The target is a minimum direct gap of 1.084 eV for OsSbS (P2_1/c), with a tolerance of 0.010 eV. The setting varied is the strain along [100] under uniaxial stress. Each run uses PBEsol in VASP. Calculations are available only at 0, +1.5, +3 and +4.5 %.

At +1.5 %, the first run gives 1.257 eV.

The target is lower than this. To learn which way to go, a second run is made at +3 %. It yields 1.179 eV.

A linear estimate from the last two runs puts the target near +4.8 %. The closest setting that can be used is +4.5 %. The run there gives 1.085 eV.

The tolerance is met. The search took three runs in total.